Strain along [0001] under uniaxial stress as a control on the volume per atom of AlN (wurtzite)

Using PBEsol in VASP 6.6.1, we searched for the strain along [0001] under uniaxial stress giving a volume per atom of 10.49 Å³ for AlN (wurtzite), to within 0.01 Å³. The available runs covered -0.5, 0, +0.5 and +1 % and no other settings.

The search began at +1 %, with a result of 10.52 Å³.

So far the value had been too high. As stretching a crystal usually gives it more volume, the search continued at +0.5 %, where the result was 10.49 Å³.

This was within the tolerance, and the search ended after two runs.